Among 12 crystals of space group P-3m1, we look for one with a density of states at the Fermi level of 0.381 states/eV per atom, within 0.020 states/eV per atom. We calculate candidates one by one with PBEsol in VASP.

Earlier calculations give the mean nearest-neighbour distance of each candidate:

<table>
<tr><th>candidate</th><th>mean nearest-neighbour distance (Å)</th></tr>
<tr><td>Ca2TiNbSe6</td><td>2.68</td></tr>
<tr><td>Al2Mo4CO</td><td>2.32</td></tr>
<tr><td>Ba2TiNbS6</td><td>2.62</td></tr>
<tr><td>Ti4Al2CO</td><td>2.26</td></tr>
<tr><td>ZnGa2Ni</td><td>2.41</td></tr>
<tr><td>V4Al2CO</td><td>2.19</td></tr>
<tr><td>Ba2TiNbSe6</td><td>2.75</td></tr>
<tr><td>CdCu2SnO4</td><td>1.90</td></tr>
<tr><td>TiNbPb2Se6</td><td>2.66</td></tr>
<tr><td>Sr2TiNbSe6</td><td>2.74</td></tr>
<tr><td>Hf4Al2CO</td><td>2.41</td></tr>
<tr><td>Ti4Al2PC</td><td>2.38</td></tr>
</table>

The choice follows a trend seen in earlier results for crystals of space group P-3m1. Those with a larger mean nearest-neighbour distance mostly have a lower density of states at the Fermi level. We start with Ba2TiNbS6, whose density of states at the Fermi level comes out at 0.108 states/eV per atom. We need a higher value, so we choose Ti4Al2CO, with a smaller mean nearest-neighbour distance of 2.26 Å. Its result is 0.391 states/eV per atom. This crystal meets the requirement, and we end the search.